**Finding the strain along [1-100] under uniaxial stress that gives MgZn2Cd3S6 (P3m1) a set transverse strain**

Which strain along [1-100] under uniaxial stress gives MgZn2Cd3S6 (P3m1) a transverse strain of 0.27 %, within 0.05 %? Each run is a PET-OMat-S calculation in UPET. Calculations can be done at -1.5, -0.75, +0.75 and +1.5 % only.

Initial setting −1.5 % gives 0.49 %. Current value: too high. It is known that a crystal that is stretched in one direction usually shrinks across it. This points to −0.75 % as the next setting, and it gives 0.25 %. Within tolerance at −0.75 % (0.25 %). Total: two runs. An interpolation between runs gives about −0.812 % for exactly 0.27 %.